Choosing the strain along [001] under uniaxial stress that gives GeS2 (I-42d) a target volume per atom

Using the unnamed code and r2SCAN, we search for the strain along [001] under uniaxial stress at which GeS2 (I-42d) reaches a volume per atom of 24.232 Å³ within 0.007 Å³. Calculations are available only at the following settings: -3, -1.5, 0, +1.5 and +3 %.

To start, we try +3 %, which gives 24.127 Å³. Here the first result is too low, and it came from an extreme setting. That leaves settings on one side only. Taking +1.5 % next, we obtain 24.181 Å³. The linear estimate from the last two runs is about +0.1 %. Taking the nearest setting, 0 %, we find 24.229 Å³. This is within the tolerance, so the search ends.